### Finding the right band gap among crystals that contain mercury

Goal: find which of 16 crystals that contain mercury has a band gap of 2.1 eV, within 0.1 eV. We calculate the band gap one candidate at a time with TASK in VASP. Before these calculations, all structures had been relaxed with r2SCAN.

Known mean atomic mass values for the candidates:

```
candidate,mean atomic mass (u)
Na2HgSnTe2S2 (Fmm2),86
Cd3HgSe4 (Cm),107
AlHgSbS (R3m),95
HgTe (rock salt),164
CdHg3Se4 (Cm),129
Au2HgSnTe2S2 (Fmm2),129
Zn3Hg2TeS4 (R3m),85
Ag2HgSnTe4 (Pmm2),131
CdHgO2 (R-3m),86
MgHg2Se2S (P3m1),103
Zn3HgS4 (P3m1),66
CaHgO2 (R-3m),68
Cu2HgGeS4 (I-42m),66
HgSe (wurtzite),140
HgCdSe2 (Cm),118
Ag2HgSnTe2S2 (Fmm2),107
```

Earlier results for crystals that contain mercury show that those with a higher mean atomic mass mostly have a smaller band gap, which helps pick the next candidate.

Starting with HgTe: 0.0 eV. That falls short. Trying a lower mean atomic mass with MgHg2Se2S (103 u) gives 0.0 eV. Below target. Next is Zn3HgS4, with a lower mean atomic mass (66 u). Result: 2.1 eV. This is the crystal we were looking for, found after three runs.